Here there are 12 crystals of space group Pn-3m, and the goal is the one whose band gap comes to 1.68 eV, within 0.10 eV. Each candidate is calculated separately with PBEsol, using the unnamed plane-wave code. Here is the mean nearest-neighbour distance for each candidate, taken from earlier calculations:

```
candidate  mean nearest-neighbour distance (Å)
Mg3As2                                  2.6679
Cu2Se                                   2.2268
SiC2N4                                  1.2745
Li2S                                    2.2504
Cu2O                                    1.8285
In2S                                    2.7218
Mg3P2                                   2.5909
Ag2S                                    2.3070
Zn3P2                                   2.4321
Mg3BeC2                                 2.2532
Pa2SO3                                  2.4641
Pt2SiGe3                                2.5739
```

Earlier results for crystals of space group Pn-3m show that a larger mean nearest-neighbour distance mostly goes with a smaller band gap, and we use that to pick the next candidate.

The first calculation is for Mg3As2, and the result is 0.60 eV.

Since that is too low, Ag2S, with a smaller mean nearest-neighbour distance of 2.3070 Å, is next. Result: 1.65 eV.

That matches the target of 1.68 eV, so this is the crystal the search was after.